### Screening point defects in crystals that contain germanium for a target maximum gap near the Fermi level

This search aimed to find, among 13 point defects in crystals that contain germanium, one whose maximum gap near the Fermi level came within 0.100 eV of 0.537 eV. Each candidate was calculated in turn with PBE using the unnamed plane-wave code.

The table below lists the distance to the site's neighbours of the candidates, as obtained in earlier calculations.

| candidate | crystal structure | defect | mean distance to neighbours (Å) |
|---|---|---|---|
| Si5Ge3 | P-43m | Sb-doped, cell of 64 atoms | 2.5928 |
| Si3Ge3N8 | P-6 | S-doped, cell of 42 atoms | 2.2664 |
| ZrHfSiGeO8 | I-4 | V-doped, cell of 48 atoms | 2.1362 |
| ZrHfGe2O8 | I-4 | Bi-doped, cell of 24 atoms | 2.1218 |
| AlGaGeO5 | Pc | Cd-doped, cell of 32 atoms | 2.2326 |
| Si3Ge2 | C2/m | Sb-doped, cell of 40 atoms | 2.6359 |
| Si7Ge | Pm | P-doped, cell of 32 atoms | 2.3748 |
| Mg2SiGeO6 | R3 | Ga-doped, cell of 40 atoms | 1.9950 |
| Si5GeC4 | I-4 | Sn-doped, cell of 40 atoms | 2.1823 |
| Si3GeO8 | C2/m | 4.17% F | 1.9794 |
| Si4GeC5 | R3m | Bi-doped, cell of 40 atoms | 2.1776 |
| Zn2GeSnO6 | R3 | N-doped, cell of 40 atoms | 2.1214 |
| HfGeO4 | I4_1/a | Zr-doped, cell of 24 atoms | 2.2218 |

Among point defects in crystals that contain germanium, earlier results had shown that a larger distance to the site's neighbours was mostly accompanied by a smaller maximum gap near the Fermi level. I used this to choose the next candidate. Starting with Bi-doped ZrHfGe2O8, the maximum gap near the Fermi level was found to be 2.167 eV. The value exceeded the target, and S-doped Si3Ge3N8, whose distance to the site's neighbours of 2.2664 Å was larger, was calculated next. It gave 2.051 eV. Since the result was too high, the next candidate was chosen with a larger distance to the site's neighbours. This was Sb-doped Si5Ge3 (2.5928 Å), which gave 0.576 eV. It was thus the crystal the search had aimed at, and no further candidates were examined.